This section reports on a search for the biaxial strain in the (100) plane at which CoNiGe2 (Pmc2_1) attains a volume per atom of 13.388 Å³, with a tolerance of 0.009 Å³. All runs use PBE in VASP. Calculations can be carried out only at the following settings: -1.5, -0.75, 0, +0.75 and +1.5 %.

The initial run was made at -0.75 % and produced 13.448 Å³. Because stretching a crystal usually gives it more volume, a value that is too high indicates which side of the range to pursue. The run at -1.5 % was chosen on that basis and yields 13.382 Å³. The tolerance is met, and the search is accordingly closed.